The question here is at which biaxial strain in the (0001) plane the volume per atom of Si8GeSn (R3m) reaches 22.64 Å³, within 0.04 Å³. We answer it with PBE calculations in Quantum ESPRESSO. The set of settings that can be run is fixed to -0.75, 0, +0.75 and +1.5 %.

To begin, we calculate at 0 %. The result is 22.08 Å³. We know that stretching a crystal usually gives it more volume. With the current value too low, the workflow steps to +0.75 % and obtains 22.35 Å³.

From the last two runs, a linear estimate lands at about +1.56 %. The closest setting we have is +1.5 %. There the value is 22.62 Å³. Since the value is within the tolerance, the workflow stops at this point.